The share of Sc replaced by Ga required for a given electronic permittivity of ScAlN2 (R-3m)

The aim is to establish the share of Sc replaced by Ga for which the electronic permittivity of ScAlN2 (R-3m) lies within 0.07 of 6.49. To this end, runs at several settings were made with PBE in the unnamed code. Calculations can be performed only at the following settings: 0, 33.3, 66.7 and 100 %.

The search begins at 66.7 %, where the value obtained is 7.07. The value exceeds the target. One run alone does not indicate the direction of change, so a further run follows at 0 %, giving 7.98. Moving in the opposite direction, the next run is made at 100 %. It gives 6.51. This result agrees with the target of 6.49 within the tolerance, and the search ends after three runs.

The table below records each run in the sequence in which it was performed.

```
share replaced (%),electronic relative permittivity
66.7,7.07
0,7.98
100,6.51
```